Among crystals that contain silver, a crystal with the wanted transverse speed of sound

Which of these 14 crystals that contain silver has a transverse speed of sound of 2.4 km/s, to within 0.1 km/s? We work through them one at a time with SevenNet-l3i5 in SevenNet.

The table below lists the volume per atom of each candidate, taken from earlier calculations.

```
candidate    structure  volume per atom (Å³)
Ag3Bi2SbSe6      P-3m1                  25.0
Ag2Au7           P-31m                  18.1
Nb8Ag2O21         C2/m                  11.9
InAg2BS4           I-4                  20.8
AlGa3Ag4Se8         C2                  25.7
Co2AgIr           Pmmm                  13.7
TiAg3         P6_3/mmc                  17.7
Ag2Sb8O21         C2/m                  12.0
K4Ag2SbAs         Amm2                  33.2
InCdAg2           Pmm2                  20.2
In3AgP2Te2       P-4m2                  30.5
Mn9AgIr2N3       P-3m1                  12.1
GdAgPb        P6_3/mmc                  25.7
CoCu2Ag            R3m                  13.4
```

A useful guide for crystals that contain silver: in earlier results, a larger volume per atom mostly came with a lower transverse speed of sound. We choose candidates with this in mind. We start with InAg2BS4, which gives 1.9 km/s. That is too low, so next we take a crystal with a smaller volume per atom: Co2AgIr, whose volume per atom is 13.7 Å³. It gives 2.4 km/s. This is close enough to the target of 2.4 km/s, and the search ends with this crystal after two runs.